For HfSiO4 (I4_1/amd), the strain along [100] under uniaxial stress was sought at which the minimum direct gap equalled 5.39 eV to within 0.01 eV. The minimum direct gap was calculated with optB88-vdW using SIESTA 5.4.2. These calculations were performed on structures relaxed in advance with PBE. Only the settings 0, +1.2, +2.4 and +3.6 % were accessible to the calculations.

The initial setting was 0 %, for which 5.47 eV was obtained.

Because the opening run sat at an extreme of the range and its result exceeded the target, the search continued from the one side left open. Setting +2.4 % was tried next and yielded 5.31 eV.

A straight line through the last two results reached the target at about +1.2 %. The nearest available setting was +1.2 %, which gave 5.39 eV.

The search was completed at +1.2 %, where the value of 5.39 eV met the target.